We want a crystal among 10 crystals that contain strontium whose basal-plane Drude plasma energy is 4.35 eV to within 0.10 eV. Each candidate is calculated separately with PBEsol in the unnamed code. Known Fermi velocities from earlier calculations, one per candidate:

```
candidate  structure  mean Fermi velocity (×10⁵ m/s)
SrCdSi         P-6m2                            4.33
SrMgGe         P-6m2                            2.90
SrMgSi         P-6m2                            2.86
SrCuO2        P4/mmm                            6.71
SrCdGe         P-6m2                            4.18
SrSi2         P6/mmm                            6.25
SrLiO2        P4/mmm                            2.40
SrAgO2        P4/mmm                            8.23
SrGeSn         P-6m2                            7.21
SrB2          P6/mmm                            4.15
```

Among crystals that contain strontium, a higher Fermi velocity has mostly gone with a higher basal-plane Drude plasma energy in earlier results, and the search uses this. The first calculation, for SrMgSi, gives a basal-plane Drude plasma energy of 1.77 eV. This is too low, so the next candidate has a higher Fermi velocity: SrSi2, at 6.25 ×10⁵ m/s. It gives 6.47 eV. By a linear estimate, the target corresponds to a Fermi velocity of about 4.72 ×10⁵ m/s. The next candidate is SrCdSi, nearest at 4.33 ×10⁵ m/s, which gives 3.38 eV. The search is complete without a hit. Its guiding rule, applied to the results, places the Fermi velocity of the wanted crystal between 4.33 ×10⁵ m/s and 6.25 ×10⁵ m/s. All untried candidates fall outside this window. The closest value, 3.38 eV, was found for SrCdSi.